Tuning the density of Mo4SeS7 (P3m1) by varying the pressure

Here it is shown how the pressure can be found at which the density of Mo4SeS7 (P3m1) equals 5.410 g/cm³ to within 0.010 g/cm³. Each run is a calculation with MACE-MPA-0+D3(BJ) in MACE. Runs are restricted to a fixed set of settings, namely 0, 1, 2, 3 and 4 GPa.

A value of 5.524 g/cm³ is found in the first run, which is made at 4 GPa. The result obtained so far is too high. This can be corrected by using the fact that pressure raises the density. On that basis 3 GPa is chosen, giving 5.471 g/cm³. A straight line through the last two runs reaches the target at about 1.8 GPa. The nearest setting available is 2 GPa, where 5.414 g/cm³ is obtained. The difference from the target, 5.410 g/cm³, is now within the tolerance, so the search can be ended.